### Which biaxial strain in the (001) plane gives ZrO2 (P4_2/mnm) the required minimum optical phonon frequency

We search for the biaxial strain in the (001) plane that brings the minimum optical phonon frequency of ZrO2 (P4_2/mnm) to 163.11 cm⁻¹ within 2.00 cm⁻¹, using rigid-ion Morse in LAMMPS 22 Jul 2025. We can run calculations only at 0, +1.2, +2.4 and +3.6 %.

A first calculation at +2.4 % returns 180.06 cm⁻¹. The value exceeds the target. A single run gives no direction, so we try 0 % next and get 145.42 cm⁻¹. From the last two runs, a linear estimate gives about +1.2 %. The closest setting is +1.2 %, and it gives 164.44 cm⁻¹. That result meets the tolerance, and the search ends after three runs.